The strain along a shortest lattice vector under uniaxial stress at which the minimum direct gap of AlBN2 (single layer) reaches 3.608 eV, within 0.030 eV, is sought. It is determined by calculations with PBE in VASP 6.6.1. Only the settings 0, +1.5, +3 and +6 % can be used for runs.

At 0 %, a value of 3.347 eV is obtained. At the outermost setting used in the first run, the value came out too low, which leaves only the settings on one side. Of these, +3 % is taken next and gives 3.699 eV. Between 0 % and +3 % the target must be crossed, so +1.5 % is taken next, with the result 3.537 eV. The results for +1.5 % and +3 %, two adjacent settings, bracket the target of 3.608 eV, yet neither lies within the tolerance, so no setting can be given. Of the two, +1.5 % comes closest, with 3.537 eV. The target is reached at about +2.2 % when a straight line is drawn between the two results.